This page records a search for the share of O replaced by N that brings the distance to the site's neighbours of SiGeO4 (P-42_1m) to 1.849 Å (tolerance 0.001 Å), using PBEsol in VASP. The only settings available for runs are 0, 3.12, 6.25 and 12.5 %.

First run: 6.25 %, result 1.866 Å. The result is too high. I made a second run at 3.12 % to find the direction, and it gives 1.864 Å. Right direction, not far enough yet. Next is 0 %, giving 1.849 Å. This lies within the tolerance, which ends the search after three runs.